Goal: a band gap of 1.69 eV for Ba2HfTiO6 (P4/mmm), within 0.01 eV, by varying the biaxial strain in the (001) plane. All runs use PBE in Quantum ESPRESSO. Calculations can be run at 0, +1, +2 and +3 % and at no other settings.

At 0 %, the first calculation gives 1.79 eV. The first run was made at an end of the range, and its value exceeds the target. This leaves settings on one side only, and +1 %, run next, gives 1.74 eV. From a straight line through the last two results, the target lies near +2.0 %. At +2 %, the closest available setting, the result is 1.69 eV. The target is met at +2 %, with 1.69 eV.